This search examines 14 crystals of space group C2/m for a Debye temperature of 620 K, with a tolerance of 20 K. Each candidate is calculated individually with PBEsol, using the unnamed plane-wave code.

The candidates are listed below together with their mean atomic mass, which is known beforehand.

| candidate | mean atomic mass (u) |
|---|---|
| InCu7O4 | 52 |
| Ni2BC | 35 |
| TaCu5 | 83 |
| Hf2Nb4C3 | 85 |
| NbAlO4 | 31 |
| Y2Si2O7 | 31 |
| FeRu5Sn6 | 106 |
| GaInS3 | 56 |
| ScZn2Al2InO8 | 34 |
| Ba2SrCaLi4Bi4 | 106 |
| NbMoSi4 | 50 |
| Y2ScAg3O6 | 54 |
| AlGa2Cu3O6 | 38 |
| Ba2TaBiO6 | 76 |

Among crystals of space group C2/m, a higher mean atomic mass has in earlier results mostly gone with a lower Debye temperature, and the selection is guided accordingly. The search begins with Ni2BC, which gives 555 K. Since the result is too low, the search moves to a lower mean atomic mass. The candidate NbAlO4, whose mean atomic mass is 31 u, gives 621 K. It is thus the crystal that was sought, and the search ends here.